Among 11 point defects in crystals that contain scandium, the aim was to find one with a substitution energy of 3.7 eV within 0.3 eV. The substitution energy was calculated for one candidate at a time with MACE-MPA-0 in MACE 0.3.16.

Values of the change in volume per atom from earlier calculations are given for all candidates in the table that follows.

```json
[
  {"candidate": "Sc3Ga2InN6", "crystal structure": "P3m1", "defect": "O-doped, cell of 48 atoms", "change in volume (%)": 0.268},
  {"candidate": "Sc5AlN6", "crystal structure": "P2/m", "defect": "O-doped, cell of 24 atoms", "change in volume (%)": -0.367},
  {"candidate": "YSc3AlN5", "crystal structure": "Cm", "defect": "C-doped, cell of 30 atoms", "change in volume (%)": 0.742},
  {"candidate": "ScBAs2", "crystal structure": "Cm", "defect": "Cd-doped, cell of 36 atoms", "change in volume (%)": 0.307},
  {"candidate": "Sc2InN3", "crystal structure": "Amm2", "defect": "Sn-doped, cell of 24 atoms", "change in volume (%)": -0.736},
  {"candidate": "ScB2", "crystal structure": "P6/mmm", "defect": "W-doped, cell of 24 atoms", "change in volume (%)": -2.599},
  {"candidate": "Sc3InN2", "crystal structure": "P6_3/mmc", "defect": "As-doped, cell of 36 atoms", "change in volume (%)": 3.568},
  {"candidate": "ScTaB4", "crystal structure": "Pmmm", "defect": "Zr-doped, cell of 24 atoms", "change in volume (%)": 0.888},
  {"candidate": "Sc3InN4", "crystal structure": "I4/mmm", "defect": "Hg-doped, cell of 32 atoms", "change in volume (%)": 0.834},
  {"candidate": "YScAl4N6", "crystal structure": "Cm", "defect": "O-doped, cell of 36 atoms", "change in volume (%)": 0.037},
  {"candidate": "ScN", "crystal structure": "rock salt", "defect": "C-doped, cell of 32 atoms", "change in volume (%)": 1.086}
]
```

The choice was guided by earlier results for point defects in crystals that contain scandium, in which a larger change in volume per atom mostly went with a higher substitution energy.

The search began with O-doped YScAl4N6, which gave -2.3 eV.

Since the value fell short of the target, the next candidate had a larger change in volume per atom. This was C-doped ScN (1.086 %), which gave 3.5 eV.

With this result, the crystal that was looked for had been found.